At which biaxial strain in the (001) plane does the volume per atom of CdF2 (fluorite) reach 13.20 Å³, within 0.02 Å³? We answer this with PBEsol calculations in GPAW. Settings available for runs: 0, +0.8, +1.6 and +2.4 %. Intermediate values are not covered.

The first run, at +0.8 %, gives 13.08 Å³. The current result is too low, and stretching a crystal usually gives it more volume. The search therefore moves to +2.4 % and obtains 13.34 Å³. The last two runs, joined by a straight line, point to about +1.54 %. The closest setting we can use is +1.6 %, giving 13.21 Å³. That meets the target of 13.20 Å³: at +1.6 %, the result is 13.21 Å³, after three runs.